The aim was a volume per atom of 22.75 Å³ for Si4Ge5Sn (Imm2), to within 0.05 Å³, by adjusting the biaxial strain in the (001) plane. The calculations used PBEsol in VASP. Please keep in mind that only -2, -1, 0, +1 and +2 % can be computed. Intermediate settings are not accessible.

At 0 %, the calculation gives 22.49 Å³. At this point the result is too low. It is known that stretching a crystal usually gives it more volume, so the search moves to +1 %. This gives 22.75 Å³. With the result inside the tolerance, the search stops at this point.